# Screening of crystals of space group Fd-3m with respect to Young's modulus

The aim was to find which of 11 crystals of space group Fd-3m has a Young's modulus of 148 GPa to within 6 GPa. Candidates were calculated one after another with VASP 6.6.1 at the PBEsol level. The formation energy of each candidate, as known from earlier calculations, is listed in the following table.

```json
[
  {"candidate": "Nb2Cd2O7", "formation energy (eV/atom)": -2.195},
  {"candidate": "Ni3O4", "formation energy (eV/atom)": -0.893},
  {"candidate": "WS2", "formation energy (eV/atom)": -0.523},
  {"candidate": "V2Cd2O7", "formation energy (eV/atom)": -1.925},
  {"candidate": "LiGa", "formation energy (eV/atom)": -0.344},
  {"candidate": "LiCd", "formation energy (eV/atom)": -0.267},
  {"candidate": "Ta2Zn2O7", "formation energy (eV/atom)": -2.214},
  {"candidate": "Zr3N4", "formation energy (eV/atom)": -1.660},
  {"candidate": "Ta2Cd2O7", "formation energy (eV/atom)": -2.307},
  {"candidate": "Ni3N4", "formation energy (eV/atom)": 0.474},
  {"candidate": "Lu2Si2O7", "formation energy (eV/atom)": -3.242}
]
```

For crystals of space group Fd-3m, earlier results indicate that the Young's modulus is mostly lower when the formation energy is higher. This relation was applied in selecting the candidates.

A value of 207 GPa was obtained for the first candidate, Nb2Cd2O7. As the value was too high, Zr3N4 was taken next because of its higher formation energy of −1.660 eV/atom. A value of 224 GPa was obtained. With Zr3N4, the result departed from the target despite the rule of thumb, so the formation energy is evidently not decisive on its own. The search was then continued. A crystal with a higher formation energy was required, since the result was too high. For WS2, with −0.523 eV/atom, the calculation yielded 146 GPa. Since this result lies within the tolerance, the search was concluded with this crystal.